### Band gap of Sr2ZrSnO6 (C2/m) tuned by biaxial strain in the (001) plane

Goal: a band gap of 3.800 eV (within 0.010 eV) for Sr2ZrSnO6 (C2/m), to be reached by adjusting the biaxial strain in the (001) plane. All runs used PBE in Quantum ESPRESSO 7.5. The runs were limited to -0.75, 0, +0.75 and +1.5 %. No other settings were possible.

Run 1 was made at +0.75 % and gave 3.645 eV.
Too low. With only one point the direction was not known, so a second run followed at −0.75 %, giving 3.805 eV.
That met the target within the tolerance. The search was closed after two runs.